# Finding the biaxial strain in the (001) plane that gives BiF3 (Pnma) a chosen band gap

The question here is at which biaxial strain in the (001) plane the band gap of BiF3 (Pnma) reaches 5.910 eV, to within 0.008 eV. We answer it with HSE06@PBE calculations in GPAW 26.7.0. Before these calculations, the structures had been relaxed with another method, PBE. Runs were not possible at arbitrary settings. We could use -4.5, -3, -1.5 and 0 % and no others.

A first run at -3 % returns 5.851 eV. The value is below the target. With only one point we cannot yet say in which direction to move, so we try -4.5 % next and get 5.804 eV.

The last two runs define a straight line, and it meets the target at about -1.1 %. Since -1.5 % is the nearest setting we can use, we run there and find 5.909 eV. That is what we were looking for. The run at -1.5 % gives 5.909 eV, and the search is finished after three runs.